# Tuning the lattice parameter c of Lu4PdGe8 (Pmm2) through the pressure

I looked for the pressure at which Lu4PdGe8 (Pmm2) has a lattice parameter c of 15.78 Å, within 0.04 Å. The runs used PBE in SIESTA. We can only run it at 0, 2.5, 5 and 10 GPa.

I began with a run at 0 GPa. It came out at 16.50 Å. The value so far is too high. We know that pressure usually shortens the lattice parameters. So I tried 2.5 GPa next. It gives 16.24 Å. From the last two runs, a linear estimate gives roughly 6.9 GPa. So I ran 5 GPa, the nearest setting. That gave 16.07 Å. A straight line through the two latest results hits the target near 9.3 GPa. The nearest setting is 10 GPa, and there the result was 15.79 Å. This lies within the tolerance of the target. The search took four runs.

For reference, this is the full list of runs in the order they were done.

\begin{tabular}{lr}
\hline
pressure (GPa) & c (Å) \\
\hline
0 & 16.50 \\
2.5 & 16.24 \\
5 & 16.07 \\
10 & 15.79 \\
\hline
\end{tabular}